# LuBi2ClO4 (P4/mmm): reaching a target volume per atom by varying the biaxial strain in the (001) plane

For LuBi2ClO4 (P4/mmm), the biaxial strain in the (001) plane is changed until the volume per atom comes to 15.863 Å³, within 0.010 Å³. Method: PET-OMat-S+D3(BJ). Program: UPET. Runs are available only at -1.5, -1, -0.5 and 0 %.

At 0 %, the first run gives 16.165 Å³. So far the value is too high. The search moves to -1 % because stretching a crystal usually gives it more volume. Result: 15.968 Å³. By a straight line through the last two results, the target lies near -1.53 %. So the next run is at -1.5 %. It gives 15.868 Å³. This meets the target of 15.863 Å³. No further runs.